The aim is to find the biaxial strain in the (001) plane at which SiGe3O8 (Cmmm) has a band gap of 2.562 eV, to within 0.010 eV. Calculations use SCAN in VASP. The crystal structures had been relaxed with PBEsol before these calculations. The setting can take the values 0, +1, +2 and +3 %, and runs at intermediate settings are not possible.

Starting from 0 %, the calculation returns 2.852 eV. Run one was made at the edge of the available settings. Its value was too high, which leaves settings on one side only. Setting +1 % comes next and gives 2.742 eV. Drawing a straight line through the last two points gives about +2.6 %. The nearest setting we can use, +3 %, yields 2.568 eV. The result is close enough to 2.562 eV, and no further runs are needed.